**Locating the wanted Young's modulus among crystals that contain aluminium**

Task: find which of 12 crystals that contain aluminium has a Young's modulus of 150 GPa, within 8 GPa. The Young's modulus is calculated for one candidate at a time with PET-OMAD-S in UPET 0.3.1.

The table lists the formation energy for each candidate, taken from earlier calculations.

```
candidate     structure  formation energy (eV/atom)
Sc2V2AlGaAs2         Pm                       -0.50
TaNb2Al7Cu           Cm                       -0.27
GaAlN2            I-42d                       -1.04
Al5InP6            P31m                       -0.50
AlGaAg2Te4          I-4                       -0.25
YVAl6              Cmmm                       -0.24
Al3Ga5Sb3As5       P3m1                       -0.23
AlIn4As5             Cm                       -0.24
AlGaSbAs           C2/m                        0.01
GaAlN2             R-3m                       -0.77
Al3Sb2P            Imm2                       -0.24
AlCuS2            I-42d                       -0.84
```

For crystals that contain aluminium, the Young's modulus is mostly lower where the formation energy is higher, according to earlier results. The next candidate is chosen on this basis.

The first candidate is GaAlN2 (I-42d), with a Young's modulus of 269 GPa. Since the value is too high, the next candidate is GaAlN2 (R-3m), whose formation energy is higher (-0.77 eV/atom). Result: 396 GPa. For GaAlN2 (R-3m), the result moved the wrong way despite its formation energy, so the rule of thumb is not exact. The search goes on. Since the value is too high, the next candidate is AlGaSbAs, whose formation energy is higher (0.01 eV/atom). Result: 82 GPa. A straight line through the last two results puts the target at a formation energy of about -0.16 eV/atom. Of the remaining candidates, Al3Ga5Sb3As5 comes nearest (-0.23 eV/atom) and gives 79 GPa. Al3Ga5Sb3As5 runs against the heuristic: its result lies further from the target. Other factors than formation energy matter, so the search continues. Since the value is too low, the next candidate is Sc2V2AlGaAs2, whose formation energy is lower (-0.50 eV/atom). Result: 152 GPa. This crystal is the one sought, and the search ends.